## Finding the share of As replaced by P that gives AlAs (zinc blende) a prescribed transverse speed of sound

The question to be answered is at which share of As replaced by P the transverse speed of sound of AlAs (zinc blende) reaches 3.7 km/s, within 0.1 km/s. It is answered by calculations with PBEsol in GPAW 26.7.0. Only a limited set of settings is available for the calculations, namely 0, 25, 50, 75 and 100 %.

A first run is made at 75 %, and a value of 4.0 km/s is obtained. The value exceeds the target, but one run does not show which way to go. A further run at 50 % is made, and 3.7 km/s is obtained. This is within the tolerance, and the search is ended.